A crystal with a chosen minimum direct gap, picked from crystals that contain oxygen

Target: a minimum direct gap of 6.011 eV, within 0.080 eV. Candidates: 11 crystals that contain oxygen. Each is calculated in turn with HSE12s in the unnamed plane-wave code. Structures were relaxed with r2SCAN before these calculations. Known mean atomic mass for each candidate:

| candidate | mean atomic mass (u) |
|---|---|
| RbKNb2O6 (R3m) | 40.6 |
| ZnGeO3 (R3c) | 37.2 |
| KLiNb2O6 (R3m) | 32.8 |
| KNaNb2O6 (R3m) | 34.4 |
| Nb2O5 (C2/m) | 38.0 |
| CsKNb2O6 (R3m) | 45.4 |
| GeO2 (P3_121) | 34.9 |
| HfTiGe2O8 (I-4) | 41.6 |
| ZrHfGe2O8 (I-4) | 45.2 |
| HfGe2SnO8 (I-4) | 47.5 |
| LaGaO3 (R-3c) | 51.3 |

Earlier results for crystals that contain oxygen show that a higher mean atomic mass mostly goes with a larger minimum direct gap. This guides the choice. Run 1 is ZnGeO3. Its minimum direct gap comes out as 4.170 eV. Below the target. A higher mean atomic mass is needed, so LaGaO3 comes next, with 51.3 u. Its result is 6.015 eV. This is the crystal searched for. The search ends.